Which of 14 crystals that contain antimony has a Debye temperature of 299 K, within 5 K? We calculate the Debye temperature with MACE-MPA-0 in MACE, one candidate at a time.

Each candidate's mean atomic mass is known in advance and appears in the table.

| candidate | mean atomic mass (u) |
|---|---|
| AlGa4Sb2As3 (Cm) | 77.42 |
| Na2Mg2SbP (Cm) | 41.22 |
| CaIn2SbP (P6_3mc) | 84.49 |
| Ag6SbPTe6 (R3m) | 111.83 |
| SrLi3AuSb2 (R3m) | 78.42 |
| GaIn5Sb2As4 (Pm) | 98.92 |
| GaIn3Sb3P (Amm2) | 101.30 |
| In3SbAs2 (Imm2) | 102.68 |
| Ca4SbAs (I4mm) | 59.50 |
| In3Cu3Sb2 (Pmm2) | 97.33 |
| Zn2SiGeSb4 (Pc) | 89.81 |
| Na6SbPS8 (P-4) | 34.20 |
| PtSb (NiAs type) | 158.42 |
| Al2In2SbAs2P (Pmm2) | 73.27 |

Among crystals that contain antimony, earlier results show that the Debye temperature is mostly lower when the mean atomic mass is higher. This guides our choice of candidate. Our first calculation is for AlGa4Sb2As3, with a result of 268 K. Too low. The next candidate should have a lower mean atomic mass, so we take Ca4SbAs, at 59.50 u, and get 299 K. This crystal matches the target closely enough, and the search is complete.